Among 11 crystals of space group Cmc2_1, we look for one whose minimum direct gap comes to 5.49 eV, allowing 0.07 eV. The minimum direct gap is obtained with r2SCAN in GPAW, candidate by candidate. The crystal structures had been relaxed beforehand with PBE.

As a guide, the known mean atomic mass of each candidate is collected in the table that follows.

| candidate | mean atomic mass (u) |
|---|---|
| Li4GeS3O | 24 |
| Ti2N2O | 28 |
| Si2As2O | 44 |
| Li4SnS3O | 29 |
| Li4ZrS3O | 26 |
| Al2InN3 | 35 |
| Al2GaP3 | 36 |
| Al2InAs3 | 66 |
| Si2N2O | 20 |
| Ge2N2O | 38 |
| ZrGeTe4 | 112 |

Earlier results for crystals of space group Cmc2_1 show that those with a higher mean atomic mass mostly have a smaller minimum direct gap. This trend guides the choice of candidates. The first candidate is Al2InAs3, whose minimum direct gap comes out at 1.52 eV. The result lies below the target. The next candidate therefore has a lower mean atomic mass, namely Li4GeS3O at 24 u, and gives 2.45 eV. Being too low, the value points to a lower mean atomic mass. Accordingly, Si2N2O (20 u) is calculated next, giving 5.50 eV. This crystal is the one sought, and the search ends after three runs.